Using PBEsol in VASP, we look for the pressure that brings the density of states at the Fermi level of Pr3BePSe4 (P-43m) to 2.893 states/eV per atom, allowing a tolerance of 0.007 states/eV per atom. Calculations are available only at the following settings: 0, 1, 2 and 3 GPa.

Starting at 0 GPa, the result is 3.029 states/eV per atom.

With the extreme setting already giving too high a value, the search can only proceed in one direction. The next run therefore uses 1 GPa, and the value it gives is 2.983 states/eV per atom.

The last two runs, joined by a straight line, point to roughly 3.0 GPa. At 3 GPa, the closest setting available, the value is 2.897 states/eV per atom.

With the result now inside the tolerance, the search ends. It required three runs in all.